The question is which biaxial strain in its plane gives ScSbSe3 (single layer) a minimum direct gap of 1.325 eV, to within 0.004 eV, and it is answered by LDA calculations in Quantum ESPRESSO. All structures had been relaxed with r2SCAN before the properties were calculated with a different method. Calculations are available only at -0.8, 0, +0.8 and +1.6 %, so the answer has to be chosen from among these settings.

Starting at 0 %, the result is 1.353 eV. Since the result is too high and a single point gives no direction, a second run at +1.6 % is needed. It yields 1.296 eV.

Drawing a straight line through the last two results, we expect the target near +0.79 %. We therefore run at +0.8 %, the closest available setting, and obtain 1.325 eV. That is close enough to the target, and the search is complete after three runs.